**Matching a desired net spin moment per atom among films that contain iron**

Calculations with PBEsol in VASP 6.6.1, one candidate at a time, are used to find which of 13 films that contain iron has a net spin moment per atom of 0.682 μB, allowing 0.050 μB. Each candidate's density of states near the Fermi level has been calculated before, and those values are collected below.

| candidate | crystal structure | film | DOS within 0.2 eV of the Fermi level (states/eV per atom) |
|---|---|---|---|
| GaFe3(110) | Fm-3m | 6.0 Å | 0.937 |
| Fe2CoNi(110) | Pmmm | 8.1 Å | 1.090 |
| FeCoNi2(110) | Pmmm | 8.0 Å | 0.935 |
| FeNi3(311) | Cu3Au type | 5.3 Å | 1.129 |
| MnFeGe4(100) | I422 | 11.7 Å | 0.656 |
| Fe3Co(100) | Pmma | 4.0 Å | 1.085 |
| FeB(110) | I4_1/amd | 6.2 Å | 0.618 |
| Fe2CoPt(110) | Pmmm | 8.5 Å | 0.914 |
| FePd3(111) | Cu3Au type | 4.4 Å | 1.028 |
| MnFe2(001) | Fmmm | 17.9 Å | 1.213 |
| SrFeCuO3(010) | Amm2 | 3.9 Å | 0.313 |
| FeCu(11-20) | R-3m | 8.7 Å | 0.838 |
| FeCo2Pt(110) | – | 8 Å, Pt at the surface | 1.112 |

In earlier calculations on films that contain iron, a higher density of states near the Fermi level has mostly been accompanied by a larger net spin moment per atom, which gives the search a sensible direction. First in line is SrFeCuO3(010), with a calculated net spin moment per atom of 0.600 μB. The value lies below the target. A higher density of states near the Fermi level is needed, and FeB(110), with 0.618 states/eV per atom, gives 0.695 μB. This is within the tolerance of the target value, so this crystal is the answer.